Using PBEsol in Quantum ESPRESSO 7.5, we calculate the surface energy of 11 films with (11-20) faces one by one until one reaches 2.4 J/m², within 0.1 J/m².

For each candidate, the mean nearest-neighbour distance is already known from previous calculations:

```
candidate          crystal structure    film  mean nearest-neighbour distance (Å)
MgCdSe2(11-20)                   R3m   6.4 Å                                 2.55
ZrB2(11-20)                   P6/mmm   6.3 Å                                 1.99
ZrRuN2(11-20)                   R-3m   4.9 Å                                 2.12
Pb5Se2S3(11-20)                 R-3m   6.3 Å                                 2.78
SnPb2Te2Se(11-20)              P-3m1   8.9 Å                                 2.91
Hg(11-20)                        hcp   6.5 Å                                 3.06
TaMoCN(11-20)                   P3m1   7.3 Å                                 2.08
Ta2CN(11-20)                    P3m1   6.5 Å                                 1.99
LiBiO3(11-20)                   R-3c  10.8 Å                                 1.95
TiCrSb2(11-20)                 P-3m1   6.1 Å                                 2.68
WMoN2(11-20)                    P3m1   4.4 Å                                 1.95
```

For films with (11-20) faces, previous results suggest a simple guide: where the mean nearest-neighbour distance is larger, the surface energy is mostly lower. The candidates are picked with this in mind.

We begin with ZrB2(11-20). Its surface energy comes out as 3.8 J/m². Since the result lies above the target, we turn to a crystal with a larger mean nearest-neighbour distance. This is MgCdSe2(11-20), at 2.55 Å, and it gives 0.4 J/m². A linear estimate from the last two results places the target near a mean nearest-neighbour distance of 2.22 Å. The closest remaining candidate is ZrRuN2(11-20), at 2.12 Å. It gives 3.2 J/m². No crystal was found. Taken together, the computed values and the search rule indicate that the wanted mean nearest-neighbour distance lies between 2.12 Å and 2.55 Å. None of the candidates not yet computed falls there. Of the crystals computed, ZrRuN2(11-20) came closest, with 3.2 J/m².